# Dependence of the effective hole mass of Cd6SeS5 (Cm) on share of S replaced by Te

A target effective hole mass of 0.206 mₑ, with a tolerance of 0.030 mₑ, is set for Cd6SeS5 (Cm). The required share of S replaced by Te is located by calculations with LDA in SIESTA 5.4.2. Before these calculations, the structures were relaxed with r2SCAN. Runs are restricted to 0, 60, 80 and 100 %.

The initial calculation is performed at 60 % and yields 0.134 mₑ.

A second run at 100 % is needed, because the first value is too low and one run gives no direction. It yields 0.125 mₑ.

Since the last step was in the wrong direction, 0 % is tried instead. It yields 0.275 mₑ.

0.206 mₑ is bracketed by the results for 0 % and 60 %, two neighbouring settings, but neither result is within the tolerance, so no setting is found. The nearest result, 0.275 mₑ, was obtained for 0 %. Interpolation along a straight line between the two gives about 29 %.